Aim of this series: pick out, from 8 crystals that contain lithium, a crystal with a formation energy of -3.1997 eV/atom within 0.1000 eV/atom, calculating one candidate at a time with LDA in Quantum ESPRESSO.

Values of volume per atom from earlier calculations, one per candidate:

\begin{tabular}{lrr}
\hline
candidate & structure & volume per atom (Å³) \\
\hline
KLi4TaO5 & P-1 & 10.19 \\
RbLiS & P4/nmm & 21.58 \\
LiCdAuSn & F-43m & 17.99 \\
RbLiO & P6\_3/mmc & 14.23 \\
LiLa & CsCl type & 26.26 \\
LiF & wurtzite & 9.22 \\
NaLiTa2O6 & R3 & 10.95 \\
Li2GeN2 & I4/mmm & 13.62 \\
\hline
\end{tabular}

Previous results for crystals that contain lithium had shown that the formation energy was mostly higher where the volume per atom was larger. This was used to pick candidates. Run 1 was on NaLiTa2O6. The formation energy came to -2.9465 eV/atom. To bring the value down toward the target, a smaller volume per atom was tried: KLi4TaO5, at 10.19 Å³, which gave -2.6059 eV/atom. Contrary to the guide, KLi4TaO5 gave a result further from the target, which showed that the volume per atom was not all that counted. Search continued. Since the value was too high, the next candidate needed a smaller volume per atom. LiF, at 9.22 Å³, was run and gave -3.1679 eV/atom. Its result lay within the tolerance, so this was the crystal looked for. The search ended after three runs.